We have 14 crystals that contain zirconium and want one with a volume per atom of 11.9 Å³, give or take 0.3 Å³. The volume per atom is calculated with r2SCAN+rVV10, using the unnamed plane-wave code, for one crystal at a time. We do know one thing in advance: the mean atomic mass of each candidate, listed below.

```json
[
  {"candidate": "ZrTiCo2Bi2", "structure": "P-4m2", "mean atomic mass (u)": 112},
  {"candidate": "ZrTaNbRu3", "structure": "P4mm", "mean atomic mass (u)": 111},
  {"candidate": "ZrHfTi2O8", "structure": "Pmmm", "mean atomic mass (u)": 41},
  {"candidate": "ZrSn2Pb3O9", "structure": "P-3m1", "mean atomic mass (u)": 73},
  {"candidate": "Zr2VWO8", "structure": "Cmmm", "mean atomic mass (u)": 45},
  {"candidate": "ZrWO5", "structure": "C2", "mean atomic mass (u)": 51},
  {"candidate": "ZrPbN2", "structure": "P3m1", "mean atomic mass (u)": 82},
  {"candidate": "Ba2ZrTiO6", "structure": "Fm-3m", "mean atomic mass (u)": 51},
  {"candidate": "Sr2ZrHfO6", "structure": "P4mm", "mean atomic mass (u)": 54},
  {"candidate": "ZrTiNi2Ge2", "structure": "P-4m2", "mean atomic mass (u)": 67},
  {"candidate": "ZrCoSi2Ge2", "structure": "C2", "mean atomic mass (u)": 59},
  {"candidate": "ZrSiC2", "structure": "Cm", "mean atomic mass (u)": 36},
  {"candidate": "ZrTi5", "structure": "P-62m", "mean atomic mass (u)": 55},
  {"candidate": "ZrHf3O8", "structure": "P-1", "mean atomic mass (u)": 63}
]
```

Among crystals that contain zirconium, a higher mean atomic mass has mostly gone with a larger volume per atom in earlier results. This tells us where to look first.

Our first calculation is for ZrSn2Pb3O9, with a result of 13.7 Å³. To bring the result down, we pick a crystal with a lower mean atomic mass, namely ZrCoSi2Ge2 at 59 u. The calculation gives 15.2 Å³. This is a reminder that mean atomic mass is only a guide. The result for ZrCoSi2Ge2 went the wrong way, and the search goes on. Since we are above the target, we move to a lower mean atomic mass. The candidate is ZrHfTi2O8 (41 u), and it gives 11.5 Å³. Fitting a straight line through the last two points, we aim for a mean atomic mass of about 43 u. That leads us to Zr2VWO8 (45 u), which gives 12.0 Å³. That is within the tolerance, so this crystal is the one we wanted.